## W4Se7S (P3m1): finding the strain along [11-20] under uniaxial stress that gives the wanted effective hole mass

The task is to find the strain along [11-20] under uniaxial stress that brings the effective hole mass of W4Se7S (P3m1) to 0.99 mₑ, within 0.01 mₑ. Calculations with LDA in SIESTA answer it. All structures have already been relaxed with PBE+D3(BJ), and we use them as they are. At present the workflow accepts just the settings -3, -2, -1 and 0 %.

We begin with a run at 0 %, which gives 0.91 mₑ. Because the first run starts at the end of the available range and falls short of the target, the search continues only on the remaining side. Setting -1 % follows and yields 0.95 mₑ.

Drawing a straight line through the last two results, we expect the target at about -2.0 %. The closest setting we can use is -2 %, which gives 0.99 mₑ. This is within the tolerance, so the search ends.